We search 11 crystals that contain silicon for a minimum direct gap of 6.2 eV, within 0.1 eV. Candidates are calculated one by one with LDA in SIESTA. From earlier calculations, the candidates have these mean nearest-neighbour distances:

| candidate | structure | mean nearest-neighbour distance (Å) |
|---|---|---|
| ZnSiAsP | I2_12_12_1 | 2.307 |
| Ge2SiN4 | P2_1/m | 1.774 |
| SnSiO4 | I4_1md | 1.804 |
| Si3N4 | P31c | 1.724 |
| HfSiO4 | Pmma | 1.711 |
| SiCO4 | P321 | 1.472 |
| SiGe2SnO8 | Cmmm | 1.850 |
| MgSiN2 | R3m | 1.777 |
| Si3H | P-3m1 | 1.935 |
| Li2Be2SiS | P4mm | 2.346 |
| CrSi2 | P6_422 | 2.438 |

For crystals that contain silicon, earlier results show that a larger mean nearest-neighbour distance mostly goes with a smaller minimum direct gap. This guides the choice.

We start with Ge2SiN4, which gives 3.0 eV.

That is too low. So we take a crystal with a smaller mean nearest-neighbour distance: SiCO4, at 1.472 Å. It gives 6.2 eV.

So this crystal is the one. The search took two runs.